Let's find the biaxial strain in the (001) plane at which the in-plane stress of Al2NiCu (P2/m) hits 2.139 GPa, within 0.300 GPa. We use VASP 6.6.1 with PBEsol for each run. Keep in mind that runs are possible only at -1, -0.5, +0.5 and +1 %, and at no other setting.

First we try -1 %. The result is -3.191 GPa. Here the physics tells us where to go: more stretching needs more tensile stress. Our value is too low, so we step to +0.5 % and get 1.466 GPa. We moved in the right direction but fell short. The next run is further on, at +1 %, and gives 2.840 GPa. The target lies between the results for +0.5 % and +1 %, which are neighbouring settings, but neither result is within the tolerance. The closest is +0.5 %, with 1.466 GPa. A straight line between the two results reaches 2.139 GPa at about +0.74 %.

Here are all the runs described above, in the order they were made.

| strain (%) | in-plane stress (GPa) |
|---|---|
| -1 | -3.191 |
| 0.5 | 1.466 |
| 1 | 2.840 |